For ScAl2Ga3N6 (P3m1), the mean nearest-neighbour distance should be 1.922 Å, within 0.001 Å. Which pressure gives this? PET-OMat-S calculations in UPET are used to find out. Runs are possible only at 0, 2, 4 and 8 GPa.

We begin at 0 GPa and get 1.950 Å. The value so far is too high. We know that pressure usually brings the atoms closer together. So the next setting is 2 GPa. It gives 1.942 Å. A straight line through the last two runs reaches the target at about 7.0 GPa. The nearest available setting is 8 GPa. It gives 1.922 Å. This meets the target 1.922 Å. No further runs are needed.